Screening crystals that contain aluminium for a target band gap

The study searches 12 crystals that contain aluminium for one with a band gap of 5.9 eV, within 0.1 eV. We compute the band gap for one candidate after another, using PBEsol+D3(BJ) in SIESTA.

Each candidate already has a calculated volume per atom, shown in the table.

<table>
<tr><th>candidate</th><th>structure</th><th>volume per atom (Å³)</th></tr>
<tr><td>AlIn4SbAs5P</td><td>Cm</td><td>26.75</td></tr>
<tr><td>Al2BP3</td><td>Imm2</td><td>16.98</td></tr>
<tr><td>AlN</td><td>zinc blende</td><td>10.36</td></tr>
<tr><td>AlGa6Sb2As5</td><td>Cm</td><td>24.08</td></tr>
<tr><td>Al2O3</td><td>R-3</td><td>8.89</td></tr>
<tr><td>AlGaInP3</td><td>Cm</td><td>21.66</td></tr>
<tr><td>AlIn2Sb3</td><td>P3m1</td><td>32.13</td></tr>
<tr><td>Al5As4N</td><td>R3m</td><td>20.04</td></tr>
<tr><td>AlIn2SbAs2</td><td>Imm2</td><td>28.03</td></tr>
<tr><td>Al2BAs3</td><td>I-4m2</td><td>19.44</td></tr>
<tr><td>Al3InO6</td><td>R3</td><td>9.39</td></tr>
<tr><td>Al2InP3</td><td>Imm2</td><td>21.65</td></tr>
</table>

Among crystals that contain aluminium, a larger volume per atom mostly goes with a smaller band gap, according to earlier results. The search uses this to pick the next candidate.

The search starts with AlGaInP3 and yields 1.4 eV.

Too low. The next candidate, Al2O3, has a smaller volume per atom (8.89 Å³) and yields 5.9 eV.

It is the crystal the search is after, so no further candidate is checked.